A crystal with a band gap of 4.4 eV, to within 0.1 eV, is to be found among 8 crystals that contain nitrogen. Each candidate is calculated in turn with HSEsol in VASP. All calculations were performed on structures previously relaxed with PBE. The mean atomic mass of each candidate is already known and is listed below.

```
candidate        mean atomic mass (u)
Ti2N2O (Cc)                      27.9
ScAlN2 (Pna2_1)                  25.0
MnGeN2 (P3m1)                    38.9
InAlN2 (Pmn2_1)                  42.5
ScAlGa2N4 (Pm)                   33.4
YScAlN3 (P3m1)                   33.8
Ge5SnN8 (Pm)                     42.4
ScInN2 (P3m1)                    46.9
```

A trend known from earlier results for crystals that contain nitrogen was used: a higher mean atomic mass mostly goes with a smaller band gap.

Ti2N2O is calculated first. A band gap of 2.5 eV is obtained.

The last value lies below the target. Moving to a lower mean atomic mass, ScAlN2 (25.0 u) is calculated, and 4.4 eV is obtained.

The target of 4.4 eV is matched within the tolerance by this crystal, and the search was closed after two runs.